### Identification of a crystal with a given density among crystals that contain arsenic

The aim is to identify, among 14 crystals that contain arsenic, a crystal with a density within 0.100 g/cm³ of 4.700 g/cm³. The density is obtained with SevenNet-0 in SevenNet for a single candidate at a time. The candidates, together with their known mean atomic mass, are as follows:

```
candidate   structure  mean atomic mass (u)
AlGa2SbAs2       P3m1                    73
Y4ZnAs4O        P-43m                    74
Ga6AsP5          P3m1                    54
FeAs4            C2/c                    71
ZnGeAs2         P-4m2                    72
InAs         wurtzite                    95
In6AsP5          P3m1                    77
EuZn2AsP         P3m1                    78
LuSbAs             C2                   124
Al6AsP5          P3m1                    33
Al2GaBAs3N       Amm2                    47
LaCo2As2       I4/mmm                    81
AlBAsN           P3m1                    32
BaMg2As2        P-3m1                    67
```

The selection is guided by a trend found earlier for crystals that contain arsenic: those with a higher mean atomic mass tend to have a higher density. The search begins with LuSbAs. Its density is calculated to be 8.480 g/cm³. As the result exceeds the target, the next candidate should have a lower mean atomic mass. BaMg2As2, with 67 u, gives 4.031 g/cm³. A straight line through the preceding two results points to a mean atomic mass of about 76 u. The candidate nearest this value is In6AsP5 (77 u), for which 4.739 g/cm³ is obtained. The search thus ends with this crystal, whose value matches the target of 4.700 g/cm³ within the tolerance.